Looking for the share of P replaced by As that gives TaP (I4_1md) the wanted shear modulus

Task: tune the share of P replaced by As until TaP (I4_1md) has a shear modulus of 108.3 GPa, within 0.9 GPa. All runs are PET-OMAD-S in UPET. The available settings are limited to 0, 25, 50, 75 and 100 %, and the answer must be sought among these.

We started at 100 % and got 91.5 GPa.
First run was at the edge of the available settings, and the value fell short. That leaves only settings on one side to try. Running 75 % next: 95.1 GPa.
Still not there, though the direction is right. At 50 % we get 99.7 GPa.
From a straight line through the two latest results, the target should be near 3 %. At 0 %, the closest option, the result is 108.8 GPa.
Close enough to 108.3 GPa, so we're done.